To find the biaxial strain in the (001) plane that brings the minimum direct gap of HfNiSi (half-Heusler) to 1.075 eV, within a tolerance of 0.007 eV, a sequence of PBEsol calculations was run with Quantum ESPRESSO. In practice this question can only be addressed at -2.25, -1.5, -0.75 and 0 %, since these are the only settings at which runs are possible.

The first run, at 0 %, gives 1.124 eV. A value that is too high at the very end of the range leaves only the settings on one side to be tried, and the search accordingly moved to −1.5 %, where the result was 1.029 eV.

On a linear estimate the target lies at about −0.77 %, and at −0.75 %, the nearest setting available, one obtains 1.078 eV. This lies within the tolerance, and the search ended there.

For reference, the table below lists every run discussed so far, arranged in the sequence in which it was performed.

```
strain (%)  minimum direct gap (eV)
0                             1.124
−1.5                          1.029
−0.75                         1.078
```